Calculations with HSE06@PBE, performed with GPAW, are used to establish at which share of Se replaced by S the band gap of PbSe (single layer) comes to 1.821 eV within 0.020 eV. All calculations were performed on structures that had been relaxed with r2SCAN beforehand. The settings open to calculation are restricted to 0, 37.5, 50 and 87.5 %.

The starting point is 87.5 %, for which 2.212 eV is found.

A value that is too high was obtained in the first run, which used the end point of the range of settings. The remaining settings all lie on one side of it, and 50 % is taken next. It gives 2.005 eV.

From a straight line through the two most recent results, the target is expected at about 17 %. At 0 %, the closest setting available, 1.822 eV is obtained.

This value lies within the tolerance of the target, so the search is concluded after three runs.